Finding the pressure that gives Ta2O5 (I4/mmm) a chosen lattice parameter a

Using PBEsol in ABINIT, we look for the pressure that brings the lattice parameter a of Ta2O5 (I4/mmm) to 5.2334 Å, within 0.0020 Å. Here the calculation accepts only a few settings, namely 0, 2.5, 5 and 7.5 GPa.

At 0 GPa, our first run yields 5.2483 Å. The value so far is too high. Since pressure usually shortens the lattice parameters, we move to 5 GPa, which gives 5.2250 Å. The last two runs, joined by a straight line, put the target at about 3.2 GPa. We take 2.5 GPa as the nearest setting and find 5.2343 Å. With this value inside the tolerance, the search is complete after three runs.